### Which of the crystals that contain sulfur reaches a target band gap

Among 11 crystals that contain sulfur, we look for a crystal whose band gap equals 3.082 eV within 0.100 eV. Each candidate is calculated in turn with AM05 in SIESTA 5.4.2.

We list the known mean atomic mass of all candidates below.

| candidate | structure | mean atomic mass (u) |
|---|---|---|
| Mg2Zn3S5 | R3m | 40.51 |
| Na2AlGaS4 | I-4 | 33.87 |
| Zn2SeS | Ima2 | 60.45 |
| CuAgS | Pnma | 67.83 |
| W4BS | I-4m2 | 129.71 |
| Cu2SeS | P-6m2 | 59.53 |
| Zn2SeS | F-43m | 60.45 |
| CdSO4 | Pmn2_1 | 34.74 |
| Rb4MoS4 | P-43m | 62.90 |
| SnSb2Te2S2 | I-4m2 | 97.36 |
| LiCu4S4 | P-3m1 | 43.26 |

In earlier results for crystals that contain sulfur, the band gap is mostly smaller where the mean atomic mass is higher. This guides which candidate we examine next.

The search begins with Zn2SeS (F-43m), which yields 1.725 eV.

To bring the value up, we select Na2AlGaS4, whose mean atomic mass of 33.87 u is lower, and obtain 3.170 eV.

The result identifies this crystal as the one sought.